Among 14 crystals that contain silicon, one with an effective hole mass of 0.24 mₑ, within 0.06 mₑ, is sought. The effective hole mass is obtained with PBEsol in Quantum ESPRESSO 7.5, one candidate per run.

The band gap of each candidate is known from earlier calculations and is listed below.

\begin{tabular}{lr}
\hline
candidate & band gap (eV) \\
\hline
Mg4Hf2SiGeN8 (P1) & 2.692 \\
Si7Ge (R3m) & 0.428 \\
ZrSi3Ge2N8 (R-3m) & 0.737 \\
Sr2SiCN4 (C2/m) & 1.489 \\
ZnSiN2 (R-3m) & 2.235 \\
ZnSiO3 (Pnma) & 3.800 \\
SiP2O7 (P6\_3/m) & 6.061 \\
HfPdSi (half-Heusler) & 0.695 \\
SiSnC2 (P3m1) & 0.929 \\
Zr3Si3N8 (R3) & 2.423 \\
TiSi3O8 (Immm) & 1.744 \\
Cd2SiGeN4 (P2\_1) & 1.360 \\
Ba3SrSi4N8 (Cm) & 2.912 \\
CaSiN2 (I-42d) & 3.981 \\
\hline
\end{tabular}

For crystals that contain silicon, earlier results link a larger band gap with a larger effective hole mass in most cases. Candidates are picked on that basis.

The first calculation, for CaSiN2, yields an effective hole mass of 1.27 mₑ. The result is too high, so the next candidate has a smaller band gap: Sr2SiCN4, at 1.489 eV. It gives 1.22 mₑ. The value exceeds the target, so the search moves to a smaller band gap. HfPdSi, at 0.695 eV, gives 0.52 mₑ. To bring the value down, Si7Ge is calculated next, with a smaller band gap of 0.428 eV. It yields 0.20 mₑ. This crystal is the one that was looked for, and the search ends here.